Which of these 11 gold-doped crystals has a substitution energy of 12.4 eV, within 0.2 eV? We find out by calculating one candidate after another with r2SCAN in the unnamed plane-wave code.

The table lists the distance to the site's neighbours of every candidate, taken from earlier calculations.

\begin{tabular}{lrrr}
\hline
candidate & crystal structure & defect & mean distance to neighbours (Å) \\
\hline
LiTaO3 & R3c & Au-doped, cell of 70 atoms & 1.998 \\
AlCuPt2 & P4/mmm & Au-doped, cell of 32 atoms & 2.765 \\
Cd5HgO6 & C2/m & Au-doped, cell of 36 atoms & 2.289 \\
Rh2Ru5 & C2/m & Au-doped, cell of 35 atoms & 2.744 \\
CoSi & P2\_13 & Au-doped, cell of 32 atoms & 2.620 \\
Pd & fcc & Au-doped, cell of 27 atoms & 2.779 \\
HgS & zinc blende & Au-doped, cell of 54 atoms & 2.473 \\
VPt3 & I4/mmm & Au-doped, cell of 32 atoms & 2.783 \\
MnNiHO3 & Cmc2\_1 & Au-doped, cell of 24 atoms & 2.154 \\
Al4Ag3 & I4/mmm & Au-doped, cell of 35 atoms & 2.917 \\
InGaZnO4 & R3m & Au-doped, cell of 28 atoms & 2.222 \\
\hline
\end{tabular}

For gold-doped crystals, earlier results point one way: a larger distance to the site's neighbours mostly comes with a lower substitution energy. The choice of candidate follows this.

We start with Au-doped CoSi, which gives 3.0 eV. The result is below the target, so we move to a smaller distance to the site's neighbours. Au-doped LiTaO3 has 1.998 Å and gives 12.3 eV. That settles it. This crystal is the one looked for.